## Finding a crystal with a wanted minimum direct gap among crystals with the wurtzite structure

Which of 9 crystals with the wurtzite structure has a minimum direct gap of 1.262 eV, within 0.100 eV? The minimum direct gap is calculated with optB88-vdW in CP2K, one candidate at a time. The table gives the mean atomic mass, already known, for every candidate.

```
candidate  mean atomic mass (u)
BP                        20.89
CdSe                      95.69
AlN                       20.49
SiC                       20.05
GaP                       50.35
SnC                       65.36
GaN                       41.87
AlSb                      74.37
CuH                       32.28
```

The choice rests on earlier results for crystals with the wurtzite structure, in which a higher mean atomic mass mostly comes with a smaller minimum direct gap. The search starts with BP, which gives 2.907 eV. That is too high, so a crystal with a higher mean atomic mass comes next: GaP, with 50.35 u. It gives 1.237 eV. This crystal meets the target within the tolerance, which ends the search.